One at a time, 12 crystals of space group R-3m are calculated with rVV10 in the unnamed code until one has an elastic constant C11 of 54 GPa, within 1 GPa. Earlier calculations supply the following values of formation energy:

| candidate | formation energy (eV/atom) |
|---|---|
| PbAs2Te2Se2 | −0.19 |
| GeBi2Te4 | −0.19 |
| Ge4Te3Se | −0.13 |
| Sb2Te2Se | −0.18 |
| As2Te2Se | −0.05 |
| PbAs2Te2S2 | −0.25 |
| Bi2Te2Se | −0.30 |
| Sc2Te2Se | −1.31 |
| Sc2SnTe4 | −0.88 |
| Ga2Te2Se | −0.20 |
| MgSc2Se4 | −1.35 |
| Ge4TeSe3 | −0.21 |

For crystals of space group R-3m, earlier results link a higher formation energy to a higher elastic constant C11 in most cases, which guides the choice of candidate. The search starts with Ga2Te2Se: 71 GPa. This is above the target. A candidate with a lower formation energy should help, and Sc2SnTe4 has one, at −0.88 eV/atom. Its result is 66 GPa. This is more than the target, which points toward a lower formation energy. MgSc2Se4, with −1.35 eV/atom, gives 55 GPa. This is the crystal that was looked for, and the search ends.